Target: a mean nearest-neighbour distance of 2.3411 Å for Si13Ge3 (Cm), within 0.0020 Å. To get there, the biaxial strain in the (001) plane is changed and each run is calculated in LAMMPS with Tersoff. We can set up runs at -1.6, -0.8, 0, +0.8 and +1.6 % and at no other setting.

First run at -0.8 %: 2.3515 Å.

Current value too high. As stretching a crystal usually moves its atoms apart, -1.6 % is the setting to try now. It gives 2.3424 Å. Target reached, and the search ends after two runs.